**Dependence of the transverse strain of InAlN2 (Cm) on strain along [100] under uniaxial stress**

At which strain along [100] under uniaxial stress does the transverse strain of InAlN2 (Cm) equal −0.437 %, within 0.080 %? MACE-MPA-0+D3(BJ) calculations in MACE 0.3.16 are used to answer this. Runs are available at -3, -1.5, +1.5 and +3 % and at no intermediate or further settings.

At +3 %, the first calculation gives −0.802 %.

The result so far is too low. Since a crystal that is stretched in one direction usually shrinks across it, the next run used +1.5 %, which gave −0.402 %. Since this is close enough to −0.437 %, the search is complete.